Finding a wanted density among crystals that contain nickel

Here we go through 15 crystals that contain nickel, calculating the density of one at a time with PBEsol in VASP 6.6.1, until one reaches 7.2 g/cm³ within 0.2 g/cm³.

The known mean atomic mass of each candidate is given in the following table.

```
candidate	mean atomic mass (u)
In2Ni3Ag (I4mm)	86
NaNiO2 (P2_1/c)	28
Ni3Cu3Sn2 (P-6m2)	76
CeGaNi2P (I4mm)	72
NiPt2Ru (Heusler)	137
NiPd3Pt2Si3 (Pm)	95
Ni4SiGe (C2/m)	56
FeCo2NiPd4 (Pm)	82
Al4Ni3Pt (P4/mmm)	60
Al6NiPt3Ru2 (Cm)	84
Ni5Si3 (Cmmm)	47
NiCuRuMo (F-43m)	80
V2NiPdSi2 (R3m)	54
CoNiRu2 (Pmm2)	80
Mn3Fe4Ni (C2/m)	56
```

Earlier work on crystals that contain nickel shows that their densities mostly grow with their mean atomic masses, so the mean atomic mass of a candidate is a fair guide to its density. First we calculate CeGaNi2P and obtain 7.9 g/cm³. The result is above the target. Next is Al4Ni3Pt, with a lower mean atomic mass of 60 u, which gives 8.0 g/cm³. This goes against the rule of thumb, since Al4Ni3Pt moved away from the target. The mean atomic mass is clearly not the only factor, and the search goes on. Since the value is too high, we move to V2NiPdSi2, which has a lower mean atomic mass (54 u). The result is 6.2 g/cm³. This is too low, so we go to a crystal with a higher mean atomic mass: Ni4SiGe, whose mean atomic mass is 56 u. It gives 7.4 g/cm³. This is the crystal we were after, which ends the search after four runs.